Search among 11 crystals that contain germanium for a mean nearest-neighbour distance of 1.8387 Å, within 0.0400 Å. Each candidate is calculated separately with PBE, using VASP 6.6.1. Known in advance for every candidate: the mean atomic mass.

| candidate | structure | mean atomic mass (u) |
|---|---|---|
| Si3Ge2C3 | P3m1 | 33 |
| Pd2SiGe | P2_1 | 78 |
| YGe2Pb2 | P-3m1 | 130 |
| Ge2SnTe3 | Immm | 108 |
| Si3GeSnPbN8 | Pm | 42 |
| Ni7PdSi4Ge4 | Pm | 58 |
| ZrHfTi2Si4Ge4 | C2 | 64 |
| WSiGe | P4/mmm | 95 |
| Mg8Si2GeSn | I4/mmm | 37 |
| Si3Ge3Pb2C2 | Imm2 | 74 |
| Be2GeC | P6_3/mmc | 26 |

Earlier results for crystals that contain germanium show that those with a higher mean atomic mass mostly have a larger mean nearest-neighbour distance. This guides the choice of the next candidate.

The first candidate is YGe2Pb2. Its mean nearest-neighbour distance comes out at 2.8946 Å. The value is above the target. The next candidate, Si3GeSnPbN8, has a lower mean atomic mass of 42 u and yields 1.8118 Å. The result is within the tolerance, so this is the crystal that was looked for.